# NiAs (NiAs type): setting the volume per atom by adjusting the biaxial strain in the (10-10) plane

The aim was a volume per atom of 13.864 Å³ for NiAs (NiAs type), within 0.030 Å³, by adjusting the biaxial strain in the (10-10) plane. All runs were WC calculations in GPAW 26.7.0. We can run at -1.5, 0, +1.5 and +3 %, but not at anything in between or beyond those.

Starting at 0 %, I obtained 14.032 Å³.

Because stretching a crystal usually gives it more volume, a value that is too high tells you which side of the range to search. I therefore went to -1.5 % and got 13.864 Å³.

That falls within the tolerance, so no further runs were needed.